To find which of 14 crystals of the CsCl type came to a maximum zone-centre phonon frequency without LO shift of 225.70 cm⁻¹, within 10.00 cm⁻¹, candidates were calculated singly in ABINIT with PBE. Values of volume per atom from earlier calculations were available for all candidates and are given below.

```
candidate  volume per atom (Å³)
RuSi                      12.67
CsAu                      41.65
CsCl                      37.15
AlNi                      12.11
TaNb                      18.22
CsH                       28.67
AlPt                      14.75
TiRu                      14.65
CsI                       50.75
ZrRu                      17.49
HfRu                      17.06
LiMg                      20.23
TiMo                      15.89
WMo                       15.97
```

Earlier results for crystals of the CsCl type showed that those with a larger volume per atom mostly had a lower maximum zone-centre phonon frequency without LO shift, and this guided the choice of candidates.

1. The first candidate was CsAu, whose maximum zone-centre phonon frequency without LO shift came out as 48.21 cm⁻¹.
2. Since the value fell short of the target, the next candidate was HfRu, with a smaller volume per atom of 17.06 Å³. Its result was 160.75 cm⁻¹.
3. A candidate with a smaller volume per atom was needed because the result was too low. AlNi, with 12.11 Å³, gave 290.72 cm⁻¹.
4. From the last two results, a straight line gave a volume per atom of about 14.59 Å³ for the target. TiRu, at 14.65 Å³, was the nearest remaining crystal and gave 218.84 cm⁻¹.

The result for TiRu, 218.84 cm⁻¹, met the target, so no further candidates were calculated.